Here's the question: at which strain along [100] under uniaxial stress does the band gap of AlIn3N4 (Pm) reach 0.487 eV, to within 0.010 eV? We answer it with LDA calculations in CP2K. Just so it's clear where the structures come from, they had been relaxed with r2SCAN beforehand, not with the method used for these values. The runs available to us cover -2, -1, 0, +1 and +2 %, and nothing in between.

First we try 0 %, which gives 0.393 eV. Too low, then. With a single point there's no telling which direction helps, so we try +2 % and get 0.278 eV. A straight line through the last two runs hits the target at about -1.6 %. The nearest available setting is -2 %, and there we get 0.491 eV. That is within the tolerance, so we stop.